To find which of 10 crystals that contain nitrogen reaches a mean nearest-neighbour distance of 1.89 Å within 0.01 Å, calculations with PET-OMat-S in UPET are made candidate by candidate.

Each candidate's mean atomic mass is known beforehand and appears in the table below.

| candidate | structure | mean atomic mass (u) |
|---|---|---|
| Mn2Co2N | P4/mmm | 48 |
| CrMoCN | P3m1 | 43 |
| Al4Sb2PN | R3m | 50 |
| ZrHf2TiVN5 | Imm2 | 62 |
| Mg4ZrSi2SnN8 | P1 | 30 |
| AlGaPN | R3m | 35 |
| ZrTa2N3 | P-3m1 | 83 |
| Sc7GaN8 | R-3m | 31 |
| Al3B5N8 | Cm | 15 |
| Sr2CrN3 | P-1 | 45 |

Since earlier results for crystals that contain nitrogen show a higher mean atomic mass mostly going with a larger mean nearest-neighbour distance, the candidates are chosen accordingly.

1. The first candidate is Al4Sb2PN, and its mean nearest-neighbour distance comes out as 2.32 Å.
2. With the result above the target, Al3B5N8 is chosen for its lower mean atomic mass of 15 u. It gives 1.64 Å.
3. A straight line through the last two results puts the target at a mean atomic mass of about 28 u. Of those left, Mg4ZrSi2SnN8 comes nearest (30 u), and it gives 1.88 Å.

The crystal thus meets the target within the tolerance, and the search ended.